Among 11 crystals that contain barium, we look for a mean nearest-neighbour distance of 2.7719 Å within 0.0300 Å, computing each candidate with PBE in VASP 6.6.1.

The mean atomic mass is already known for every candidate. The table lists it:

| candidate | mean atomic mass (u) |
|---|---|
| BaZrIr6Si4 (P6/mmm) | 124.52 |
| BaSr3In4O10 (P1) | 56.64 |
| BaSrHfTiO6 (P4_2/mmc) | 54.73 |
| Ba2VNiO6 (P4/mmm) | 48.03 |
| Ba2TaPO6 (P4/mmm) | 58.26 |
| Ba2NbSbO6 (Amm2) | 58.53 |
| Ba2Si (Pnma) | 100.92 |
| Ba3Cu3SiGe2 (R32) | 86.22 |
| Ba2LaTaO6 (P4/mmm) | 69.05 |
| BaCaSn2O6 (P4/mmm) | 51.08 |
| BaSrV2S6 (P-6m2) | 51.92 |

For crystals that contain barium, earlier results link a higher mean atomic mass with a larger mean nearest-neighbour distance in most cases. The next choice relies on this. Candidate one is Ba2TaPO6, which yields 2.1711 Å. Too low. Next comes Ba2Si, with a higher mean atomic mass of 100.92 u. We obtain 3.3481 Å. A straight line through the two latest results points to a mean atomic mass near 80.04 u. Of the candidates left, Ba3Cu3SiGe2 (86.22 u) fits best. It gives 2.7758 Å. With its value inside the tolerance around the target of 2.7719 Å, this crystal completes the search after three runs.